# A target Debye temperature among crystals that contain manganese

This search looks for a crystal with a Debye temperature of 467 K, within 6 K, among 9 crystals that contain manganese. The Debye temperature is calculated with SevenNet-l3i5 in SevenNet, one candidate at a time.

Each candidate's mean atomic mass is available before the search starts. The values are as follows.

| candidate | structure | mean atomic mass (u) |
|---|---|---|
| MnGaInO4 | R3m | 43 |
| MnFeCoPt | Pmmm | 91 |
| ZrTiMn2O6 | R3 | 34 |
| Mn2InB2 | Cmmm | 49 |
| MnCoNi6 | Amm2 | 58 |
| CaMnTe2 | C2/m | 88 |
| MnFeCo2Ni2Pd2 | Pmmm | 70 |
| Mn8Ru4Si3Ge | P-43m | 63 |
| MnCo4Ni3 | P-4m2 | 58 |

For crystals that contain manganese, earlier results show a trend. Where the mean atomic mass is higher, the Debye temperature is mostly lower. The choice of candidates follows this trend. The first calculation is for CaMnTe2. The Debye temperature is 203 K. Since the value is too low, the next crystal needs a lower mean atomic mass. ZrTiMn2O6 has a mean atomic mass of 34 u. Its calculated value is 471 K. Its result matches the target of 467 K within the tolerance. This crystal is the one sought.